## Dependence of the density of Mo2N (I4_1/amd) on the biaxial strain in the (001) plane

At which biaxial strain in the (001) plane does the density of Mo2N (I4_1/amd) come to 9.327 g/cm³, within 0.020 g/cm³? I answered this with calculations using PBEsol in Quantum ESPRESSO 7.5. Only 0, +1.2, +2.4 and +3.6 % can be used as settings.

Starting at +2.4 %, I obtain 9.454 g/cm³. At this point the result was too high. It is known that stretching a crystal usually lowers its density, so the next run used +3.6 % and gave 9.340 g/cm³. That is close enough to the target of 9.327 g/cm³, and no further runs were needed.